The aim is to find the pressure at which the mean nearest-neighbour distance of InBSbP (R3m) reaches 2.150 Å, within 0.002 Å. This is determined by calculations with PBEsol in VASP 6.6.1. Runs can be performed at 0, 1.5, 3 and 6 GPa, and at no other setting.

A first calculation at 0 GPa gives 2.189 Å. It is known that pressure usually brings the atoms closer together. As the value was too high, the search moved to 3 GPa, and the result was 2.168 Å. A linear estimate based on the last two runs points to about 5.6 GPa, and the nearest available setting, 6 GPa, yields 2.149 Å. The deviation from the target is within the tolerance. The search therefore ends.